**Pressure as a control parameter for the lattice parameter a of Rh (fcc)**

The aim was to identify the pressure at which Rh (fcc) has a lattice parameter a of 3.7619 Å, within 0.0020 Å. To this end, MEAM calculations were carried out with LAMMPS. Runs can be performed only at the settings 0, 3, 6 and 9 GPa, and no intermediate values are accessible.

The search was started at 6 GPa, where 3.7733 Å was found. The value obtained so far was too high. Since pressure usually shortens the lattice parameters, the search moved to 9 GPa, which gave 3.7610 Å.

The deviation from the target of 3.7619 Å is smaller than the tolerance, and the search was stopped at this point. Interpolation between the runs places a value of exactly 3.7619 Å at about 8.78 GPa.